Tuning AlGa3In4N8 (Pm) to a set strain normal to the plane through the biaxial strain in the (001) plane

This entry searches for the biaxial strain in the (001) plane at which AlGa3In4N8 (Pm) has a strain normal to the plane of 1.73 %, within 0.20 %. All runs use PBE in VASP. Runs are available only at -2, -1, +1 and +2 %.

At -1 %, the first run gives 0.82 %.

Current value: too low. It is known that a crystal that is stretched in a plane usually gets thinner across it. That points to -2 %, which gives 1.65 %.

That is close enough to 1.73 %. Search done after two runs.